# SrCaRu2O6 (P4/mmm): reaching a set lattice parameter a by adjusting pressure

The aim of this search is the pressure that brings the lattice parameter a of SrCaRu2O6 (P4/mmm) to 3.8398 Å within 0.0040 Å. All runs use PBEsol in the unnamed plane-wave code. Runs are possible only at 0, 4, 8 and 12 GPa, so the answer has to come from these settings.

My first calculation was at 0 GPa. The result is 3.8896 Å.
The value so far was too high. Since pressure usually shortens the lattice parameters, I moved to 8 GPa, on the side this points to, and obtained 3.8407 Å.
This meets the target within the tolerance, so I concluded the search after two runs.